Sequential evGW0@r2SCAN calculations in VASP 6.6.1 are used to identify, among 9 crystals of space group I-4, a crystal with a band gap of 4.166 eV within 0.070 eV. Crystal structures were relaxed beforehand with r2SCAN.

The following table lists the known mean atomic mass of each candidate.

| candidate | mean atomic mass (u) |
|---|---|
| InCu2BSe4 | 71.08 |
| Sc2AlGaN4 | 30.33 |
| GaCu2BSe4 | 65.44 |
| InCu2BTe4 | 95.39 |
| TlCu2BSe4 | 82.27 |
| Cu2ZnSnS4 | 54.93 |
| AlCu2BSe4 | 60.10 |
| Al4SeC2S | 30.37 |
| InCu2BS4 | 47.62 |

Previous results for crystals of space group I-4 establish a tendency for the band gap to be smaller where the mean atomic mass is higher. The search makes use of this. Starting with Cu2ZnSnS4, the band gap is 0.871 eV. The result is too low. Next is a crystal with a lower mean atomic mass: Sc2AlGaN4, with 30.33 u. It gives 4.149 eV. This is the crystal that was sought, and the search ends.